# Screening of crystals of space group Pmm2 for a chosen formation energy

Which of 8 crystals of space group Pmm2 comes to a formation energy of -1.776 eV/atom, within 0.100 eV/atom? Calculations with SevenNet-l3i5 in SevenNet 0.13.0, made one candidate at a time, answer this.

For all candidates the mean atomic mass is known beforehand, as shown here.

```
candidate   mean atomic mass (u)
BaZrNbPbO6                  62.5
AlCuAg2                     76.6
BaCaZr2O6                   45.6
ZrNbPb2O6                   69.5
AlSb3As4                    86.5
Ca2NbSnO6                   38.8
TaVN2                       65.0
RhRu11                     101.2
```

The choice was guided by earlier results for crystals of space group Pmm2, in which a higher mean atomic mass mostly came with a higher formation energy.

1. A first calculation for BaZrNbPbO6 gave -2.558 eV/atom.
2. With the result too low, a higher mean atomic mass was called for, and AlCuAg2 (76.6 u) came next, giving -0.064 eV/atom.
3. From the last two results, a linear estimate pointed to a mean atomic mass of about 66.9 u. Among the remaining candidates, TaVN2 was closest, with 65.0 u, and its result was -1.016 eV/atom.

The search produced no crystal with the desired property. The closest value, -1.016 eV/atom, was obtained for TaVN2. According to the computed results and the selection rule, a suitable crystal should have a mean atomic mass between 62.5 u and 65.0 u, but none of the candidates still untried has a mean atomic mass in that range.